### Tuning the volume per atom of Cs2Au2Br5Cl (Fmm2) by biaxial strain in the (001) plane

The target is a volume per atom of 37.7 Å³ for Cs2Au2Br5Cl (Fmm2), with an accepted deviation of 0.2 Å³. The required biaxial strain in the (001) plane is found from a series of PET-OMat-S calculations in UPET. No setting other than -3, -1.5, 0, +1.5 and +3 % can be used in a run.

At 0 %, a value of 36.8 Å³ is obtained in the first run.

So far the result is too low. It is known that stretching a crystal usually gives it more volume. The search is therefore moved to +1.5 %, and 37.8 Å³ is obtained.

The search therefore ends, the target of 37.7 Å³ having been reached within the tolerance after two runs.